Our aim was to tune the biaxial strain in the (001) plane until the volume per atom of BaSrZrSnO6 (F-43m) came within 0.040 Å³ of 14.171 Å³. All runs were done in VASP 6.6.1 with LDA. The calculations could be done at -2, -1, 0, +1 and +2 % only.

The first run, at -2 %, gives 13.362 Å³. Since stretching a crystal usually gives it more volume and our value was too low, it made sense to try -1 % next. That run gave 13.554 Å³.

Following a straight line through the two latest points, the target should be at roughly +2.2 %. At +2 %, the closest setting available, we get 14.156 Å³. We stopped here, since this result is within the tolerance. In total the search took three runs.

Below is a table of all the runs mentioned above, kept in the order in which they were run.

\begin{tabular}{lr}
\hline
strain (\%) & volume per atom (Å³) \\
\hline
-2 & 13.362 \\
-1 & 13.554 \\
2 & 14.156 \\
\hline
\end{tabular}